Using PET-OMat-S in UPET, we calculate the transverse speed of sound of 10 crystals of space group P2/m one by one until a value of 2.596 km/s, within 0.100 km/s, is found. Values of mean nearest-neighbour distance for all candidates, known from earlier calculations, are collected in the table below.

```
candidate,mean nearest-neighbour distance (Å)
Al5Ni,2.637
Fe2CoCu,2.517
FeCoPd2,2.663
Sc7AlN8,2.217
Nb3W,2.820
Mg3Zn3N4,1.981
Co2AgPd,2.694
Y4Sc3AlN8,2.297
NbMo3N4,2.182
CdGeSn4Se3S3,2.863
```

Among crystals of space group P2/m, a larger mean nearest-neighbour distance mostly goes with a lower transverse speed of sound, according to earlier results. The search uses this trend.

Mg3Zn3N4 is calculated first and gives a transverse speed of sound of 3.112 km/s.

The value is too high. We therefore turn to NbMo3N4, whose mean nearest-neighbour distance is larger at 2.182 Å, and obtain 4.819 km/s.

The result for NbMo3N4 does not follow the expected trend and moves away from the target. The mean nearest-neighbour distance is therefore not the sole influence, and further candidates are calculated. Being above the target, the result calls for a larger mean nearest-neighbour distance. The next candidate, FeCoPd2 at 2.663 Å, gives 2.604 km/s.

The search is thus complete after three runs, with this crystal as the result.